Share of I replaced by Br as a control parameter for the density of CsSnI3 (cubic perovskite)

Calculations with r2SCAN in VASP 6.6.1 are used to find the share of I replaced by Br at which the density of CsSnI3 (cubic perovskite) is 4.09 g/cm³, within 0.01 g/cm³. The set of settings at which runs are possible is limited to 0, 33.3, 66.7 and 100 %.

The search begins at 0 %, where the value is 4.31 g/cm³. The search began at an extreme of the available settings. The value obtained there was too high, which leaves only settings on one side. Of these, 33.3 % is taken next and gives 4.26 g/cm³. The last step went in the right direction but not far enough. The next run, at 66.7 %, further along, gives 4.18 g/cm³. The change was in the right direction but insufficient, so the next run is made further on, at 100 %. It yields 4.09 g/cm³. The result is within the tolerance, so the search is complete after four runs.